Screening of crystals that contain nitrogen by Debye temperature

Target for this search: a Debye temperature of 768 K, within 9 K, among 9 crystals that contain nitrogen. The candidates are calculated one by one with MACE-MPA-0 in MACE.

The following table gives the known mean atomic mass of each candidate.

| candidate | mean atomic mass (u) |
|---|---|
| Al2GaIn3N6 (Cm) | 46.02 |
| Hf5NbN6 (P-3m1) | 89.12 |
| TiNbVN3 (P3m1) | 38.96 |
| Sc6InN7 (R-3m) | 34.47 |
| YSc3In2N6 (Cm) | 44.79 |
| Zr2HfMoC2N2 (Pm) | 63.62 |
| La3InN (Pm-3m) | 109.11 |
| ZrHfAlN3 (P3m1) | 56.45 |
| HfNb2VN4 (Pmm2) | 58.91 |

Earlier results for crystals that contain nitrogen show that those with a higher mean atomic mass mostly have a lower Debye temperature. This trend guides the choice of candidates here. For Hf5NbN6, the first candidate, the calculation gave 458 K. The value lies below the target. The next calculation was for TiNbVN3, which has a lower mean atomic mass (38.96 u), and the result was 671 K. As the value is too low, the search moved to a lower mean atomic mass, choosing Sc6InN7 (34.47 u). The calculation gave 765 K. This identifies the crystal in question, and no further candidates were examined.